The aim is to find the share of S replaced by Br at which ReMo3S8 (Pmm2) has a density of states near the Fermi level of 0.280 states/eV per atom within 0.010 states/eV per atom, using r2SCAN+rVV10 calculations in the unnamed plane-wave code. Runs are available only at 0, 3.12, 6.25 and 12.5 %.

The first run, at 12.5 %, gives 0.445 states/eV per atom.

The first result, obtained at the outermost setting, exceeds the target. All remaining settings therefore lie in one direction, and the next run, with 3.12 %, gives 0.287 states/eV per atom. This is within the tolerance, and the search ends.